# Tuning the lattice parameter c of SnPb4Te5 (C2/m) by share of Te replaced by S

The aim here is to find the share of Te replaced by S at which the lattice parameter c of SnPb4Te5 (C2/m) reaches 10.39 Å, within 0.05 Å. The calculations use PBEsol in VASP. The settings available for the runs were 0, 20, 60, 80 and 100 %, and no others.

We start at 20 %, which gives 10.90 Å. This is too high, but a single point does not show the direction, so we make a second run at 0 %. The result is 11.11 Å. The straight line through the last two points meets the target at roughly 69 %. At 60 %, the closest available setting, the result is 10.62 Å. From the last two runs, a linear estimate gives about 88 %. We take the nearest available setting, 80 %, and obtain 10.39 Å. That is close enough to the target of 10.39 Å, and the search stops after four runs.